### Finding the pressure at which In4Se3S (R3m) reaches the wanted band gap

At what pressure does In4Se3S (R3m) reach a band gap of 0.29 eV, to within 0.01 eV? I run PBE+D3(BJ) calculations in VASP to answer that. The available runs cover 0, 1, 2 and 4 GPa, with nothing in between.

The first result, at 0 GPa, is 0.21 eV. A value below the target came from the very first run, which used an extreme setting. Only the settings on the opposite side are left, and 2 GPa is tried next, giving 0.31 eV.

Since the runs at 0 GPa and 2 GPa bracket the target, I run 1 GPa in between and get 0.25 eV. Although 0.29 eV falls between the results for the neighbouring settings 1 GPa and 2 GPa, neither of them comes within the tolerance, so the search ends without a match. Of the two, 2 GPa comes closest with 0.31 eV, and interpolating linearly between them puts the target near 1.7 GPa.